Finding the biaxial strain in the (110) plane that gives FeGe2 (I4/mcm) a chosen in-plane stress

The aim is to find the biaxial strain in the (110) plane for which FeGe2 (I4/mcm) has an in-plane stress of −0.94 GPa, with a tolerance of 0.20 GPa. Each run is a calculation with CHGNet 0.3.0 in the chgnet package. Results can be looked up for the settings -2, -1, +1 and +2 %, but not for any intermediate setting.

The first run, at +1 %, gives 0.70 GPa. Given that the value is too high and that more stretching needs more tensile stress, the appropriate next setting is −2 %. It yields −2.71 GPa.

Drawing a straight line through the last two results, we expect the target at about −0.4 %. The run at −1 %, the nearest setting we can use, gives −1.06 GPa. The result lies within the tolerance, and no further runs are needed.